## Status of the search among crystals of three elements for a wanted band gap

My aim is a crystal among 12 crystals of three elements with a band gap of 3.299 eV, give or take 0.100 eV. I run optB88-vdW calculations in SIESTA 5.4.2 for one candidate after another. For each candidate, the mean nearest-neighbour distance from earlier calculations is listed below.

```
candidate         mean nearest-neighbour distance (Å)
LaSiO (R-3m)                                   2.4322
AlCu6Pb (Pmm2)                                 2.5651
HfSiC2 (P3m1)                                  1.9744
Ge2SeS (Pmn2_1)                                2.5606
CuAg3Cl4 (P-43m)                               2.4538
Si3PbC4 (P3m1)                                 1.9373
HfSeS (P3m1)                                   2.6001
Al3InN4 (Cmmm)                                 2.0953
Li2AuSn (F-43m)                                2.8438
NaBiO3 (R-3)                                   2.2043
PbSO3 (P2_1/m)                                 1.7966
TaMoS4 (P-6m2)                                 2.4610
```

Among crystals of three elements, earlier results show that a larger mean nearest-neighbour distance mostly goes with a smaller band gap. I let this guide which candidate to try.

Starting with CuAg3Cl4, I get 0.717 eV for the band gap.

Since the result is too low, I moved to PbSO3, whose mean nearest-neighbour distance is smaller at 1.7966 Å. The result is 3.271 eV.

With this result, I have found the crystal I was looking for, after two runs.